**Search over pressure for the shortest interatomic distance of Y (hcp)**

Target: shortest interatomic distance of 3.36 Å for Y (hcp), within 0.02 Å. Setting to vary: pressure. Calculations with PBE in the unnamed plane-wave code. Settings are limited to -2, -1, 0, 0.9, 2.1, 4.5, 9, 15, 22.5 and 30 GPa. Other values cannot be run.

Run 1, at 0 GPa, gives 3.54 Å.

Value too high at this point. Pressure usually brings the atoms closer together, so we try 15 GPa next. The run gives 3.26 Å.

By a straight line through the last two points, the target lies at about 9.64 GPa. The run at 9 GPa, the closest setting available, gives 3.35 Å.

Close enough to 3.36 Å. Search done after three runs.